The biaxial strain in the (0001) plane at which Ga3InSe2S2 (P3m1) attains a prescribed effective hole mass

At which biaxial strain in the (0001) plane does Ga3InSe2S2 (P3m1) reach an effective hole mass of 0.206 mₑ, within 0.006 mₑ? This is answered with PBE+D3(BJ) calculations in GPAW. Only the settings 0, +1, +2 and +3 % are available for calculation.

Starting at 0 %, the result is 0.277 mₑ. A value that is too high at the end of the range leaves only one direction open. This was the case for the first run. The next run used +1 %. The calculation gave 0.245 mₑ. The last two runs, joined by a straight line, point to about +2.2 %. The closest available setting, +2 %, gives 0.205 mₑ. The target is met within the tolerance. The search ends with this run.

All runs described above are collected in the following table in chronological order.

| strain (%) | hole mass (mₑ) |
|---|---|
| 0 | 0.277 |
| 1 | 0.245 |
| 2 | 0.205 |